It was to be determined at which pressure the volume per atom of Ag2SnPbO4 (P-6m2) comes to 15.96 Å³ within 0.08 Å³. Calculations were performed with UPET 0.3.1 at the PET-OMAD-S level. Only the settings 0, 3, 6, 9 and 12 GPa can be used for the runs.

A first calculation was made at 0 GPa, yielding 16.46 Å³.

So far the result is too high. It is known that pressure lowers the volume per atom. Accordingly, 3 GPa is chosen as the next setting, and 15.97 Å³ is obtained. The target is reached at 3 GPa, with 15.97 Å³. The search was thus completed after two runs.